# Which of the films that contain strontium has the wanted ionisation energy

Which of 11 films that contain strontium has an ionisation energy of 5.05 eV, within 0.10 eV? We calculate the ionisation energy one candidate at a time with HSE06 in the unnamed code. Here is the mean nearest-neighbour distance of each candidate, taken from earlier calculations.

| candidate | crystal structure | film | mean nearest-neighbour distance (Å) |
|---|---|---|---|
| SrGeF6(110) | Fm-3m | 14.9 Å | 1.868 |
| Sr2MgSb2(010) | Cmc2_1 | 8.8 Å | 3.011 |
| Ba2SrS3(010) | Immm | 9.3 Å | 3.075 |
| SrAgBiSe3(010) | P2_1/m | 8.4 Å | 2.717 |
| Sr5TeSe4(100) | I4/m | 9.9 Å | 3.033 |
| SrAlGaS4(100) | P4/nbm | 11.0 Å | 2.380 |
| SrNiO3(10-10) | P6_3mc | 9.3 Å | 1.984 |
| Sr2NF(001) | Fd-3m | 5.3 Å | 2.483 |
| SrS3(100) | Aea2 | 10.1 Å | 2.295 |
| Sr3Al2O6(101) | I4/mmm | 3.7 Å | 1.987 |
| Sr2SnO4(110) | Cmce | 10.4 Å | 2.129 |

Earlier results show a trend for films that contain strontium. A larger mean nearest-neighbour distance usually comes with a lower ionisation energy. We choose candidates with this in mind. We calculate Sr2MgSb2(010) first and get 3.41 eV. Below target. Sr2NF(001) has a smaller mean nearest-neighbour distance, 2.483 Å, and gives 2.74 eV. Against the rule of thumb, Sr2NF(001) moves away from the target. The mean nearest-neighbour distance is not all that matters. Since the result is too low, the next candidate has a smaller mean nearest-neighbour distance: SrNiO3(10-10), at 1.984 Å, giving 5.43 eV. From the last two results, a straight line gives about 2.054 Å for the mean nearest-neighbour distance. We take Sr3Al2O6(101) (1.987 Å) and get 5.81 eV. This breaks the rule of thumb: Sr3Al2O6(101) lands further from the target. The mean nearest-neighbour distance is only a rough guide. The search goes on. Since the result is too high, the next candidate has a larger mean nearest-neighbour distance: SrS3(100), at 2.295 Å, giving 5.07 eV. The result meets the target of 5.05 eV, so this is our crystal.